## Control of the mean nearest-neighbour distance of SrTiO3 (cubic perovskite) by the biaxial strain in the (001) plane

The aim is to find the biaxial strain in the (001) plane that brings the mean nearest-neighbour distance of SrTiO3 (cubic perovskite) to 2.1307 Å within 0.0010 Å. We calculate this with PBEsol in Quantum ESPRESSO 7.5. We compute this quantity only at 0, +1.5, +3 and +4.5 %.

The search begins at 0 %, which yields 2.1077 Å. The value so far is too low. Since stretching a crystal usually moves its atoms apart, the next run uses +3 %, which gives 2.1225 Å. From a linear estimate, the target lies at about +4.7 %. The nearest setting we can use is +4.5 %, and it yields 2.1313 Å. This run satisfies the tolerance and completes the search.